The question addressed is which of 10 crystals that contain scandium reaches an effective hole mass of 2.424 mₑ, within 0.060 mₑ. The effective hole mass is obtained candidate by candidate from r2SCAN calculations in VASP 6.6.1.

The band gap of each candidate is known from earlier calculations and is listed below.

```
candidate   structure  band gap (eV)
YScAl2N4         P2/m            1.0
ScAl2B5N8          Cm            2.8
ScZn2PN4          I-4            2.6
YScGaN3          Imm2            1.4
Sc5AlN6          P2/m            0.5
Sc2GeS4         I-4m2            0.5
Sc2TaBiO8         I-4            2.0
LiScAg2Cl6      Fm-3m            2.2
ScTaSn2O6       Fm-3m            2.2
Sc3Al2BN6        Amm2            1.2
```

Among crystals that contain scandium, a larger band gap has in earlier results mostly gone with a larger effective hole mass, and the selection is guided accordingly. The search begins with Sc2GeS4, which gives 0.185 mₑ. Since the result is too low, the search moves to a larger band gap. The candidate ScZn2PN4, whose band gap is 2.6 eV, gives 1.393 mₑ. As the result falls short of the target, the next candidate should have a larger band gap. ScAl2B5N8, at 2.8 eV, is chosen and yields 2.415 mₑ. The search among the crystals is therefore complete, with this crystal meeting the target of 2.424 mₑ.